**A target change in volume per atom among tungsten-doped crystals that contain nitrogen**

This entry looks for a change in volume per atom of -0.939 %, to within 0.060 %, among 12 tungsten-doped crystals that contain nitrogen, calculating one candidate at a time with PBEsol in VASP. From earlier runs, the distance to the site's neighbours of each candidate is as follows.

| candidate | crystal structure | defect | mean distance to neighbours (Å) |
|---|---|---|---|
| Zr2Hf2CN3 | R-3m | W-doped, cell of 32 atoms | 2.25 |
| Hf3TiN4 | Pmmm | W-doped, cell of 32 atoms | 2.22 |
| HfTa2NbN4 | P-6m2 | W-doped, cell of 32 atoms | 2.20 |
| MoN | P6_3/mmc | W-doped, −0.8% biaxial strain in the (0001) plane, cell of 32 atoms | 2.11 |
| Ti2NbN3 | I4/mmm | W-doped, cell of 30 atoms | 2.13 |
| VRuCN | P3m1 | W-doped, cell of 32 atoms | 2.07 |
| HfTiN2 | Pmmn | W-doped, cell of 32 atoms | 2.20 |
| Ti4CN | Cmmm | W-doped, cell of 24 atoms | 2.08 |
| Ta2NbN3 | P3 | W-doped, cell of 36 atoms | 2.01 |
| TaNb2N3 | P-6m2 | W-doped, cell of 24 atoms | 2.19 |
| HfTi2CN2 | P-3m1 | W-doped, cell of 24 atoms | 2.20 |
| TiMoN2 | P-6m2 | W-doped, cell of 36 atoms | 2.12 |

Earlier results for tungsten-doped crystals that contain nitrogen show that those with a larger distance to the site's neighbours mostly have a smaller change in volume per atom. This guides the choice among the candidates.

1. W-doped Ti2NbN3 is calculated first and gives -0.459 %.
2. Too high. Next is W-doped TaNb2N3, which has a larger distance to the site's neighbours (2.19 Å), giving -0.564 %.
3. Above target, so the next pick is W-doped Hf3TiN4, whose distance to the site's neighbours, 2.22 Å, is larger. Result: -0.926 %.

This is the crystal we were looking for, so the search stops here.